For GaIn3Sb3P (Pmm2), the strain along [001] under uniaxial stress is varied until the volume per atom lies within 0.020 Å³ of 30.940 Å³. The volume per atom at each setting is calculated with r2SCAN+rVV10 in VASP. Runs are available only at 0, +1.2, +2.4 and +3.6 %.

The search starts at 0 %, where the value is 30.687 Å³. The result so far is too low. Since stretching a crystal usually gives it more volume, the next run uses +1.2 %, which gives 30.822 Å³. A linear estimate from the last two runs puts the target near +2.2 %. The closest setting available is +2.4 %, and it yields 30.949 Å³. This meets the target of 30.940 Å³ within the allowed deviation. No further runs are needed.